# Selection of a crystal with a specified band gap from crystals of space group Cm

The question addressed was which of 10 crystals of space group Cm attains a band gap of 1.5 eV, within 0.1 eV. The band gap was calculated successively for single candidates, using mBJ with VASP. The geometries used were obtained from a preceding relaxation with HSE06.

The mean atomic mass was available for every candidate in advance and is tabulated below.

| candidate | mean atomic mass (u) |
|---|---|
| MgVSbO6 | 32.56 |
| Al4Sb2AsP | 57.17 |
| LaY2Sc3O9 | 39.71 |
| MgTaVO6 | 39.13 |
| Mg5TeSe2S2 | 47.12 |
| Ag2HgSiTe3O | 105.40 |
| Zr2Hf2SeS7 | 70.23 |
| Ag2HgSiTe3Se | 113.27 |
| Ag2HgSiTe3S | 107.41 |
| B4As3P | 37.37 |

The selection is guided by earlier results for crystals of space group Cm, in which a higher mean atomic mass mostly went with a smaller band gap.

A first calculation for LaY2Sc3O9 gave 4.5 eV.

The value exceeds the target. Accordingly, Ag2HgSiTe3Se, whose mean atomic mass is higher at 113.27 u, was calculated next and yielded 0.7 eV.

Drawing a straight line through the previous two results pointed to a mean atomic mass of about 97.78 u. Among those left, Ag2HgSiTe3O (105.40 u) was closest. Its result was 1.0 eV.

A result below the target was obtained, so Zr2Hf2SeS7 was selected, having a lower mean atomic mass of 70.23 u. The calculation gave 1.1 eV.

Since the last result was too low, a candidate with a lower mean atomic mass was taken. For Al4Sb2AsP (57.17 u), 1.5 eV was obtained.

The target of 1.5 eV is thus met within the tolerance, and the search is concluded after five runs.